## Pressure needed for a chosen mean nearest-neighbour distance in MnB (Pnma)

At what pressure does the mean nearest-neighbour distance of MnB (Pnma) reach 1.9662 Å, within 0.0004 Å? Calculations with PBEsol in VASP were used to find out. Calculations are available only at the following settings: 0, 1.5, 3 and 4.5 GPa.

A first calculation at 0 GPa yields 1.9692 Å. The value so far is too high. Since pressure usually brings the atoms closer together, the next setting to try is 1.5 GPa, which gives 1.9664 Å. That is close enough to the target of 1.9662 Å, and the search ends.